Screening crystals that contain tellurium for a given density

The task is to find, among 12 crystals that contain tellurium, a crystal whose density is 4.64 g/cm³ within 0.10 g/cm³. Calculations with r2SCAN in VASP 6.6.1 treat one candidate after another.

The table below gives the known mean atomic mass of every candidate.

```
candidate           mean atomic mass (u)
Cd4TeSeS2 (Cm)                     90.04
Mg5PbTe2Se4 (Cm)                   74.98
ZnHg4Te4Se (I-4)                  145.71
InPb4Te5 (I4/mmm)                 158.16
AuTe2I (Pmma)                     144.77
MgZnCd2Te4 (P3m1)                 103.11
Zn6CdTe4Se3 (R3m)                  89.43
MgZnTe2 (P-4m2)                    86.22
Zn2TeS (P-4m2)                     72.60
La2HfTe2N2 (P-6m2)                105.65
GeBiSbTe4 (C2/m)                  130.54
Sn4Te3Se (C2/m)                   117.08
```

For crystals that contain tellurium, previous calculations show a trend: the mean atomic mass and the density mostly rise together. A higher mean atomic mass therefore suggests a higher density.

1. First comes InPb4Te5, whose density is 7.70 g/cm³.
2. This is too high, so a crystal with a lower mean atomic mass is next: Zn6CdTe4Se3, with 89.43 u. It gives 5.53 g/cm³.
3. The last value is too high. A lower mean atomic mass points to Mg5PbTe2Se4, at 74.98 u, which gives 4.16 g/cm³.
4. The last two results, joined by a straight line, reach the target at a mean atomic mass of about 80.04 u. Next comes MgZnTe2, the closest left at 86.22 u, which gives 4.60 g/cm³.

This result lies within the tolerance, which identifies the crystal being searched for.